At what biaxial strain in the (001) plane is the electronic permittivity of B4PN3 (Cm) 6.774, to within 0.010? We find out with PBEsol calculations in VASP 6.6.1. Runs are possible only at -1.5, -0.75, 0, +0.75 and +1.5 %.

We start at 0 % and get 6.812. The value lies above the target, and a single point gives no direction. We therefore try +0.75 % and get 6.769.

This meets the target of 6.774 within the tolerance, and the search stops. To reach 6.774 exactly, interpolation suggests a setting of about +0.663 %.